For Ba2ScCu3O7 (Pmmm), the lattice parameter a depends on the pressure. Using r2SCAN in the unnamed plane-wave code, we search for the pressure that gives 3.695 Å, within 0.002 Å. Consider only 0, 2, 4 and 8 GPa, since runs at any other setting are not possible here.

Start with 4 GPa. The result is 3.718 Å.

The current result is too high. It is known that pressure usually shortens the lattice parameters. The search therefore moves to 8 GPa, which gives 3.694 Å.

The value is accepted. In total, two runs were made.